### Search over biaxial strain in the (0001) plane for the band gap of YGaN2 (P3m1)

Which biaxial strain in the (0001) plane brings the band gap of YGaN2 (P3m1) to 2.27 eV, within 0.01 eV? GLLB-SC calculations in GPAW are made at several settings to find out. Geometries were taken from a prior relaxation with PBEsol. The available settings are limited to -3, -2, -1 and 0 %.

The run at 0 % comes first and gives 2.10 eV. With the extreme setting, the first result was too low. The search therefore continued on the one remaining side with -2 %, which gave 2.28 eV. The value is close enough to the target, so no further run is needed. The search took two runs.